Among 11 crystals that contain lanthanum, I searched for one with an elastic constant C11 of 157.8 GPa, within 7.0 GPa. The calculations used PBEsol in the unnamed code, one candidate per run. From earlier calculations we have the formation energy for each candidate:

```
candidate   structure  formation energy (eV/atom)
LaMnAs         P4/nmm                       -0.70
LaMg7          P4/mmm                       -0.03
La2TiPbO6         R-3                       -2.85
Ca3La3Cd2        R-3m                       -0.07
LaScFeBiO6         R3                       -2.39
La2CuAu        P4/mmm                       -0.40
La2Ni2Sn       P4/mbm                       -0.53
LaIn2N3         P-3m1                       -0.32
La2HfPbO6         R-3                       -2.95
LaTe        rock salt                       -1.60
LaZn        CsCl type                       -0.28
```

Earlier results for crystals that contain lanthanum show that those with a higher formation energy mostly have a lower elastic constant C11. I used that to choose among the candidates.

1. The search began with La2TiPbO6. That gives 217.0 GPa.
2. That is too high. So the next candidate has a higher formation energy: LaTe, at -1.60 eV/atom. It gives 160.9 GPa.

That matches the target of 157.8 GPa. The search ends with this crystal, after two runs.